We search 12 films with (111) faces for a surface energy of 0.94 J/m², within 0.06 J/m², calculating one candidate at a time with r2SCAN in GPAW.

Earlier calculations already give the mean nearest-neighbour distance of each candidate, so we list them here.

| candidate | crystal structure | film | mean nearest-neighbour distance (Å) |
|---|---|---|---|
| Rh(111) | fcc | 4.4 Å | 2.6407 |
| CoSi2(111) | fluorite | 12.3 Å | 2.2885 |
| Mg2Ge(111) | antifluorite | 11.0 Å | 2.7241 |
| K2S(111) | antifluorite | 12.9 Å | 3.1964 |
| Cu2O(111) | Pn-3m | 7.3 Å | 1.8441 |
| CdF2(111) | fluorite | 12.5 Å | 2.3327 |
| Ba2Si(111) | antifluorite | 4.6 Å | 3.5068 |
| K2Te(111) | antifluorite | 19.0 Å | 3.5233 |
| Ga2Au(111) | antifluorite | 7.0 Å | 2.6180 |
| InAg3(111) | Cu3Au type | 4.8 Å | 2.9584 |
| Cs2TeCl6(111) | Fm-3m | 12.0 Å | 2.7969 |
| Al(111) | fcc | 9.2 Å | 2.8247 |

Here the mean nearest-neighbour distance helps us. For films with (111) faces, earlier results show that a larger mean nearest-neighbour distance mostly means a lower surface energy, so we pick candidates accordingly.

The first candidate is CdF2(111), which gives 0.46 J/m². That lands too low. We choose Cu2O(111), which has a smaller mean nearest-neighbour distance of 1.8441 Å, and get 0.97 J/m². That matches what we want, so this crystal is our answer.